The task: find one of 13 films with (10-10) faces whose work function is 4.152 eV, within 0.090 eV. We calculate candidates one by one with r2SCAN in VASP 6.6.1. For each candidate, earlier calculations provide the mean nearest-neighbour distance. We list these values below.

\begin{tabular}{lrrr}
\hline
candidate & crystal structure & film & mean nearest-neighbour distance (Å) \\
\hline
TaN(10-10) & P-62m & 16.5 Å & 2.084 \\
Nb6C5N(10-10) & P-31m & 9.2 Å & 2.145 \\
InAuO2(10-10) & R-3m & 3.8 Å & 2.022 \\
YOs2(10-10) & P6\_3/mmc & 4.5 Å & 2.652 \\
RhPb(10-10) & P6/mmm & 18.0 Å & 2.750 \\
HfAl2(10-10) & P6\_3/mmc & 4.5 Å & 2.699 \\
Pd2As(10-10) & P-62m & 5.8 Å & 2.511 \\
Ta2C(10-10) & CdI2 type & 10.7 Å & 2.155 \\
YMgTl(10-10) & P-62m & 12.9 Å & 3.006 \\
Pt2Si(10-10) & P-62m & 5.6 Å & 2.370 \\
BaMg2(10-10) & P6\_3/mmc & 5.7 Å & 3.277 \\
NiAs(10-10) & NiAs type & 6.2 Å & 2.353 \\
HfNi2Sb(10-10) & P6\_3/mmc & 7.2 Å & 2.425 \\
\hline
\end{tabular}

The choice follows a trend from earlier results for films with (10-10) faces: a larger mean nearest-neighbour distance mostly comes with a smaller work function. First we calculate RhPb(10-10). We get 4.048 eV. We need a higher value, so we move to a smaller mean nearest-neighbour distance. HfAl2(10-10) has 2.699 Å and gives 3.885 eV. Against expectation, HfAl2(10-10) takes us further from the target. Other factors besides the mean nearest-neighbour distance matter. We keep searching. We need a higher value, so we move to a smaller mean nearest-neighbour distance. YOs2(10-10) has 2.652 Å and gives 3.070 eV. The result for YOs2(10-10) moves away from the target. This goes against the rule of thumb. So the mean nearest-neighbour distance is not all that counts. The search goes on. We need a higher value, so we move to a smaller mean nearest-neighbour distance. Ta2C(10-10) has 2.155 Å and gives 3.675 eV. This is too low. So we pick a crystal with a smaller mean nearest-neighbour distance: InAuO2(10-10), with 2.022 Å. It gives 5.787 eV. A straight line through the last two results puts the target at a mean nearest-neighbour distance of about 2.125 Å. Nb6C5N(10-10) comes nearest among those left, with 2.145 Å. It gives 4.144 eV. This crystal meets the target. No further calculation is needed.